# Finding the right pressure for the lattice parameter a of SiGeO4 (Imm2)

Our aim was to tune the pressure until the lattice parameter a of SiGeO4 (Imm2) came within 0.002 Å of 5.386 Å. All runs were done in VASP with r2SCAN. Our choice was restricted to the settings we could actually run, which were 0, 2.5, 5 and 7.5 GPa.

The run at 2.5 GPa comes out at 5.398 Å.

Our current value is too high. From physics we expect that pressure usually shortens the lattice parameters. Following that, we chose 5 GPa, and it gave 5.386 Å. This meets the target of 5.386 Å within the tolerance, which ends the search.